Searching crystals that contain tantalum for a chosen density of states near the Fermi level

To find a crystal with a density of states near the Fermi level of 0.8 states/eV per atom, within 0.1 states/eV per atom, among 9 crystals that contain tantalum, we calculate the density of states near the Fermi level of the candidates one by one, with r2SCAN+rVV10 in the unnamed plane-wave code. Before choosing, we list the mean nearest-neighbour distance of each candidate, which earlier calculations have already provided.

| candidate | structure | mean nearest-neighbour distance (Å) |
|---|---|---|
| ZrTaTe4 | P2/m | 2.824 |
| Zr2TaS6 | C2/m | 2.503 |
| TaNbP2 | P-6m2 | 2.532 |
| TiTaCN | R3m | 2.158 |
| TaNb | Cmmm | 2.847 |
| Ta2Ni3 | P4/nmm | 2.567 |
| Ti5Ta | P-62m | 2.885 |
| TaC | zinc blende | 2.080 |
| TaWMo | I4mm | 2.740 |

For crystals that contain tantalum, earlier results suggest that where the mean nearest-neighbour distance is larger, the density of states near the Fermi level is mostly higher as well. That points us toward the next candidate. The first candidate is Ta2Ni3, and its density of states near the Fermi level comes out as 0.4 states/eV per atom. Since the value is too low, we pick a candidate with a larger mean nearest-neighbour distance. That is ZrTaTe4, at 2.824 Å, which yields 0.5 states/eV per atom. We are below the target, so we move to a larger mean nearest-neighbour distance and take Ti5Ta (2.885 Å). The result is 1.3 states/eV per atom. If we draw a straight line through the last two results, the target falls at a mean nearest-neighbour distance of roughly 2.847 Å. The closest candidate left is TaNb, at 2.847 Å, which yields 1.3 states/eV per atom. After four runs, the search ends without a match. Going by the results so far and the rule we used to guide the search, the crystal we want should have a mean nearest-neighbour distance between 2.824 Å and 2.847 Å. None of the untried candidates lies in that interval. The closest result was that of ZrTaTe4, at 0.5 states/eV per atom.